The band gap of HfTiSi2C4 (P3m1) was calculated with GPAW at the PBE level for several values of the biaxial strain in the (0001) plane, until a value of 0.91 eV was reached within 0.01 eV. The available settings are restricted to -3, -1.5, 0, +1.5 and +3 %.

The search was started at 0 %, where 1.02 eV was found. The value was too high. To establish the direction of the change, a further run was carried out at -1.5 %, which gave 0.96 eV. A linear estimate based on the last two results places the target near -2.7 %. The closest available setting is -3 %, at which 0.91 eV was obtained. Agreement within the tolerance was thereby reached after three runs, and the search was ended.